For Ba4Zr3HfO12 (Im-3m), where does the in-plane stress hit 5.79 GPa, to within 0.70 GPa, as we vary the biaxial strain in the (001) plane? We find out with PET-OMAD-S in UPET. We're limited here, because the only settings available for a run are -2, -1, +1 and +2 %.

First we try +1 %. That gives 3.29 GPa. What we have so far is too low. Physics helps here: more stretching needs more tensile stress. Following that, the next setting is +2 %, and it gives 6.24 GPa.

That is within the tolerance of the target, so the search stops here. Interpolated between the runs, the setting for exactly 5.79 GPa would be about +1.85 %.